The goal is a minimum direct gap of 3.35 eV, within 0.09 eV. The candidates are 11 crystals with the cubic perovskite structure. We calculate them one after the other with G0W0@PBEsol, using VASP 6.6.1. The structures used here come from an earlier relaxation with PBE, which is another method.

We already know the mean atomic mass of all candidates. The table gives it.

\begin{tabular}{lr}
\hline
candidate & mean atomic mass (u) \\
\hline
RbPbCl3 & 79.8 \\
LaAlO3 & 42.8 \\
MgSnO3 & 38.2 \\
SrTiO3 & 36.7 \\
CsPbI3 & 144.2 \\
PbTiO3 & 60.6 \\
SrZrO3 & 45.4 \\
CaZrO3 & 35.9 \\
CaTiO3 & 27.2 \\
SnPbO3 & 74.8 \\
BaZrO3 & 55.3 \\
\hline
\end{tabular}

Among crystals with the cubic perovskite structure, the minimum direct gap is mostly smaller where the mean atomic mass is higher. This is known from earlier results. We choose candidates with it in mind.

Candidate 1 is SrTiO3. We get a minimum direct gap of 3.63 eV. The result is too high, so we go to a higher mean atomic mass. The next candidate is SrZrO3 (mean atomic mass 45.4 u). We get 5.33 eV. The result for SrZrO3 moved away from the target. This goes against the rule of thumb. So the mean atomic mass is not all that counts. We continue the search. To bring the value down, RbPbCl3 is chosen for its higher mean atomic mass of 79.8 u. It yields 3.38 eV. The search ends here, after three runs. This is the crystal we looked for.